Finding, among crystals of space group P-4m2, a crystal that meets a required volume per atom

The question here is which of 12 crystals of space group P-4m2 has a volume per atom of 12.6 Å³, within 0.9 Å³. The volume per atom is calculated with LDA in Quantum ESPRESSO, for one candidate at a time. What is known in advance is the mean atomic mass of each candidate, set out below.

```
candidate   mean atomic mass (u)
GaAlN2                      31.2
ZnCd2HgTe4                 125.1
Ga2AsN                      57.1
MgCd3Te4                   109.0
Mg2AgPdSb2                  84.4
WSiC2                       59.0
GaBP2                       35.6
B2AsP                       31.9
Cd3HgTe4                   131.0
SiGeSn2                     84.5
InB3P4                      33.9
Be2TeS                      44.4
```

In earlier results for crystals of space group P-4m2, the mean atomic mass and the volume per atom have mostly risen together, so that a higher mean atomic mass points to a larger volume per atom. This serves as a guide for the search.

We begin with InB3P4, for which the calculation gives 14.0 Å³. As the last result is too high, we move to GaAlN2, whose mean atomic mass is lower at 31.2 u, and obtain 10.7 Å³. Being too low, this points towards a higher mean atomic mass. The candidate B2AsP, with a mean atomic mass of 31.9 u, gives 12.3 Å³. With this value inside the tolerance, the crystal in question has been found.